Calculations with VASP at the PBE level are used to find the biaxial strain in the (0001) plane at which Si2GeSnO8 (P3) has a density of 2.794 g/cm³ ± 0.006 g/cm³. Runs exist for 0, +0.8, +1.6 and +2.4 % only. Other settings are not covered.

A first calculation at 0 % gives 2.833 g/cm³.

Value so far: too high. Physically, stretching a crystal usually lowers its density. The search therefore moves to +0.8 %, with the result 2.796 g/cm³.

This value meets the target within the tolerance, and the search is finished after two runs.